Crystals of space group I-42m: looking for a given effective electron mass

Out of 10 crystals of space group I-42m, we want one whose effective electron mass comes to 1.111 mₑ, with a tolerance of 0.040 mₑ. The effective electron mass is computed with r2SCAN in VASP 6.6.1, one candidate after another.

The table below lists the band gap of each candidate, taken from earlier calculations.

\begin{tabular}{lr}
\hline
candidate & band gap (eV) \\
\hline
BaCaZr2O6 & 4.239 \\
LuScAl2O6 & 3.461 \\
Zn2AlAgSe4 & 1.659 \\
Be3HgO4 & 2.041 \\
In4GeP2Te & 0.299 \\
Mg2InAgSe4 & 1.690 \\
Ca2InAgSe4 & 1.690 \\
KHf2BiO6 & 2.790 \\
SrHfAl2O6 & 3.714 \\
HfSn3O8 & 2.495 \\
\hline
\end{tabular}

The choice is guided by what earlier results show for crystals of space group I-42m: where the band gap is larger, the effective electron mass is mostly larger as well. We start with In4GeP2Te, which gives 0.031 mₑ. We are below the target. The next crystal, SrHfAl2O6, has a larger band gap (3.714 eV) and gives 1.124 mₑ. This is the one we were looking for, found after two runs.